The question is at which biaxial strain in the (010) plane the volume per atom of Zr2HfTaGe4 (Pmmm) reaches 17.739 Å³, within 0.020 Å³. I answer it with PET-OMAD-S calculations in UPET 0.3.1. The available runs cover -1, -0.5, 0, +0.5 and +1 %, with nothing in between.

I start at 0 % and get 17.969 Å³. The value so far is too high. Since stretching a crystal usually gives it more volume, I move to -0.5 %, which gives 17.860 Å³. Going by a straight line through the last two points, the target lies at about -1.06 %. So I take -1 %, the nearest setting, which gives 17.747 Å³. That result is close enough to 17.739 Å³, and the search ends after three runs.